At what biaxial strain in the (0001) plane does Na3Sb (P6_3/mmc) reach a strain normal to the plane of -0.238 %, within 0.030 %? To find out, I run calculations with WC in SIESTA. For reference, the settings that can be run are -1.5, -0.75, +0.75 and +1.5 %. Values in between cannot be computed directly.

I start at -0.75 %, which gives 0.129 %.

The value so far is too high. Since a crystal that is stretched in a plane usually gets thinner across it, the next run moves to +1.5 %, which gives -0.238 %. The result is within the tolerance, so no further runs are needed. The search took two runs in total.